For BiSbTe2S (R3m) we search for the biaxial strain in the (0001) plane that gives a strain normal to the plane of -2.9 % within 0.3 %. Each run is a PBE+D3(BJ) calculation in VASP 6.6.1. Runs are possible only at -2.4, -1.2, +1.2 and +2.4 %.

The first run, at -2.4 %, gives 2.6 %.

Our last value was too high, and since a crystal that is stretched in a plane usually gets thinner across it, we know where to look next. The run at +1.2 % gives -1.4 %.

A straight line through the last two runs reaches the target at about +2.5 %. The nearest setting we can use is +2.4 %, and it gives -2.8 %.

The result lies within the tolerance, and we stop the search at this point.

The table below collects every run mentioned so far, kept in the order it was carried out.

| strain (%) | normal strain (%) |
|---|---|
| -2.4 | 2.6 |
| 1.2 | -1.4 |
| 2.4 | -2.8 |